The aim was to find which of 13 crystals of four elements had a refractive index of 1.6, within 0.1. The refractive index was calculated for one candidate at a time with PBEsol in the unnamed plane-wave code.

The band gap of each candidate was known from earlier calculations and is listed below.

| candidate | band gap (eV) |
|---|---|
| MgGa2Te2Se2 (C2) | 1.46 |
| HfTiPb2O6 (I4mm) | 2.25 |
| AgCSN (R3m) | 2.12 |
| Sc3AlIn2N6 (P31m) | 1.64 |
| Sc2AlGaO6 (P-6m2) | 3.19 |
| Be4CdSe4S (Imm2) | 2.22 |
| Ga4CN2O (I-42m) | 1.56 |
| La2CdSiO6 (R-3) | 3.77 |
| CsPH2O4 (P2_1) | 5.28 |
| GaAgSiSe4 (I-4) | 1.64 |
| MgHfIn2O6 (P-3m1) | 1.46 |
| Sr2HfGeO6 (Fm-3m) | 4.57 |
| MgHfAl2O6 (R3) | 5.13 |

The choice of candidates followed a trend seen in earlier results for crystals of four elements: where the band gap was larger, the refractive index was mostly lower.

First, Sr2HfGeO6 was calculated. Its refractive index came out as 2.1. Too high. A larger band gap was sought, and CsPH2O4, at 5.28 eV, gave 1.6. It matched 1.6 within the tolerance, which identified it as the crystal looked for. The search took two runs.